Calculations with SevenNet-0 in SevenNet seek the thickness of a film with (010) faces at which the mean nearest-neighbour distance of TiGe2 (Fddd) equals 2.5561 Å, within 0.0040 Å. The possible settings are 4.3, 6.4, 8.5 and 10.7 Å. Values between them were not calculated.

A first calculation at 6.4 Å yields 2.6258 Å. This exceeds the target. A second run is needed to find the direction. At 10.7 Å, the value is 2.6438 Å.

The direction was wrong. A run at 4.3 Å follows on the other side. The result is 2.5540 Å. This is close enough to the target. The search took three runs in all.

All runs are given in the following table. They appear in the order in which they were made.

| thickness (Å) | mean nearest-neighbour distance (Å) |
|---|---|
| 6.4 | 2.6258 |
| 10.7 | 2.6438 |
| 4.3 | 2.5540 |